Goal: the biaxial strain in the (10-10) plane at which the mean nearest-neighbour distance of SiC (P6_3mc) reaches 1.868 Å, within 0.001 Å. Calculations use PBEsol in VASP 6.6.1. The choice is limited to -1.5, 0, +1.5 and +3 %. Runs at other settings are not possible.

Run 1, at 0 %: 1.887 Å. Current value: too high. Since stretching a crystal usually moves its atoms apart, the search moves toward −1.5 %. The run at −1.5 % gives 1.868 Å. The value is within the tolerance. The target was 1.868 Å. Runs made: two runs.